Calculations with PBEsol in VASP 6.6.1 were used to find the biaxial strain in the (110) plane that brought the maximum zone-centre phonon frequency without LO shift of SiO2 (rutile) to 871 cm⁻¹, within 3 cm⁻¹. The runs were limited to 0, +1.5, +3 and +4.5 %. No other settings were possible.

The series began at +1.5 %, with a result of 901 cm⁻¹. Too high. With only one point the direction was not known, so a second run followed at 0 %, giving 926 cm⁻¹. Fitting a straight line to the last two runs gave about +3.3 %. The closest setting on hand, +3 %, was run next and gave 883 cm⁻¹. The last two results, joined by a straight line, put the target near +3.8 %. The next run was at +4.5 %, the closest available, and gave 871 cm⁻¹. That met the target within the tolerance. The search was closed after four runs.